# A target bulk modulus among crystals of four elements

Which of 8 crystals of four elements has a bulk modulus of 60.7 GPa, within 4.0 GPa? The bulk modulus is calculated with PBE+D3(BJ)-ATM in the unnamed code, one candidate at a time.

The table lists the mean nearest-neighbour distance of each candidate, taken from earlier calculations.

| candidate | structure | mean nearest-neighbour distance (Å) |
|---|---|---|
| Al2In2AsP3 | Cmm2 | 2.433 |
| ZrTiSe2S2 | P3m1 | 2.530 |
| AlGaIn2O6 | P-6m2 | 1.974 |
| AlGaIn2S6 | P-6m2 | 2.436 |
| Ba2ZrHfO6 | P4/mmm | 2.269 |
| Ga2In2AsP3 | Cmm2 | 2.440 |
| AlGaIn2Se6 | P-6m2 | 2.574 |
| Ba2ZrSnO6 | P4/mmm | 2.252 |

For crystals of four elements, earlier results link a larger mean nearest-neighbour distance to a lower bulk modulus in most cases, which helps pick the next candidate.

The search starts with Ba2ZrSnO6, which gives 148.8 GPa. Above the target. AlGaIn2Se6 has a larger mean nearest-neighbour distance, 2.574 Å, and gives 61.7 GPa. This is the crystal that was looked for, so the search ends.